**A search among crystals of space group Cmmm that contain oxygen for a given bulk modulus**

To find a crystal among 13 crystals of space group Cmmm that contain oxygen whose bulk modulus equals 139 GPa within 7 GPa, we calculated the bulk modulus candidate by candidate using SevenNet-l3i5 in SevenNet 0.13.0. The candidates and their volume per atom, taken from earlier calculations, are summarised in the following table.

```
candidate	volume per atom (Å³)
In4TeSeO4	16.678
BaSr2Ru3O9	12.914
LiInO2	13.881
TaV3O8	10.930
ZrNb3O8	10.845
TaAlO4	10.578
MoTe2O9	15.139
PtRuO4	11.175
ZrGeO4	11.540
BiSbO4	14.597
SiTeO4	10.951
Zr2NbSiO8	11.610
Ba2SrNb3O9	14.128
```

Earlier results for crystals of space group Cmmm that contain oxygen link a larger volume per atom to a lower bulk modulus in most cases, and this tendency served as a guide in choosing among them.

For the first candidate, ZrNb3O8, we obtain a bulk modulus of 245 GPa. This is above the target, so we turned to a crystal with a larger volume per atom, namely Ba2SrNb3O9 (14.128 Å³), which gives 168 GPa. A straight line through the last two results puts the target at a volume per atom of about 15.364 Å³. Of those left, MoTe2O9 comes nearest (15.139 Å³), and it gives 133 GPa. With agreement within the tolerance, this crystal is the one sought, found after three runs.